Here is the question. At which biaxial strain in the (001) plane does the volume per atom of GeSnN2 (Ima2) reach 14.151 Å³, within 0.020 Å³? We answer it with PBEsol calculations in GPAW. The catch is that runs exist for 0, +0.5, +1 and +1.5 % and for nothing in between.

First try: 0 %. That gives 13.815 Å³. Right now we are too low. From physics, stretching a crystal usually gives it more volume. So the next run should use +0.5 %. That run gives 13.922 Å³. Use the last two points for a linear estimate. That gives about +1.57 %. The available setting nearest to it is +1.5 %, with 14.137 Å³. This is close enough to 14.151 Å³. We are done, after three runs.